Searching crystals that contain sulfur for a target shear modulus

Here, 10 crystals that contain sulfur are candidates. One of them should have a shear modulus of 28.7 GPa, within 0.4 GPa. The candidates are calculated one by one with PBE, using VASP 6.6.1. The volume per atom of each candidate is known from earlier calculations. The values are listed below.

```
candidate	structure	volume per atom (Å³)
Cd3TeSeS	P3m1	30.56
Cd5Se4S	R3m	29.05
K5PS4Cl2	Amm2	32.14
LiYS2	R-3m	20.41
MgZnCd2S4	I-4	23.70
AlGaAg2S4	I-4	21.85
ZnCd2S3	P3m1	24.07
MgCd2Se2S	Imm2	27.43
Hg2SeS	R-3m	23.05
NaSbSeS	R3m	24.83
```

The choice is guided by earlier results for crystals that contain sulfur. In these, a larger volume per atom mostly went with a lower shear modulus. For Hg2SeS, taken first, a shear modulus of 16.7 GPa is found. The result is too low. A smaller volume per atom is therefore sought. LiYS2 is chosen (20.41 Å³), and it gives 28.4 GPa. The crystal sought has therefore been found.